The mean nearest-neighbour distance of Li2TaNbO6 (R3) is to be brought to 1.921 Å, within 0.001 Å, by choice of the biaxial strain in the (0001) plane. Runs at several settings are calculated with LDA in VASP. Only the settings -1.6, -0.8, 0, +0.8 and +1.6 % can be used for the runs.

A first run at −1.6 % gives 1.908 Å. Because stretching a crystal usually moves its atoms apart, a value that is too low indicates on which side the next setting should lie. The setting −0.8 % was taken and yielded 1.914 Å.

From a straight line through the last two results, the target is expected near +0.13 %. The run is made at 0 % and gives 1.921 Å. The result lies close enough to the target, and no further runs are needed. In total, three runs were made.